A Young's modulus of 191.72 GPa is wanted, within 4.00 GPa. The candidates are 15 crystals that contain platinum. Each is calculated in turn, with MACE-MPA-0 in MACE 0.3.16. Earlier calculations give the following values of formation energy for the candidates.

| candidate | structure | formation energy (eV/atom) |
|---|---|---|
| Al2PtIr | P4/mmm | −0.9405 |
| Al2CoPt2 | Imm2 | −0.5362 |
| Zr2Pt2SiGe3 | Pmm2 | −0.6279 |
| Fe3CoNiPt | P4mm | −0.0582 |
| MnFePdPt | Pmmm | −0.2135 |
| MnFeNi9Pt | P4mm | −0.0868 |
| Co2PdPtSi2Ge2 | Pm | −0.4542 |
| MnCo2Ni2CuPt2 | P4/mmm | −0.0593 |
| FeNi6Pt | Fm-3m | −0.0623 |
| CsPt2S3 | R-3m | −0.7139 |
| GaFe2Pt | F-43m | −0.2619 |
| Ni3Pt | Cu3Au type | −0.0629 |
| Fe5Ni4AgPt2 | Pmm2 | −0.0206 |
| PtRu5 | P-6m2 | 0.0251 |
| Fe7NiPt8 | Cmmm | −0.2240 |

For crystals that contain platinum, earlier results indicate that formation energy and Young's modulus mostly rise together. The candidates are chosen with this in mind. The search begins with CsPt2S3. It gives 40.96 GPa. The value is too low. The next candidate, MnFePdPt, has a higher formation energy (−0.2135 eV/atom). For it, 189.74 GPa is obtained. With this crystal, the search is complete after two runs.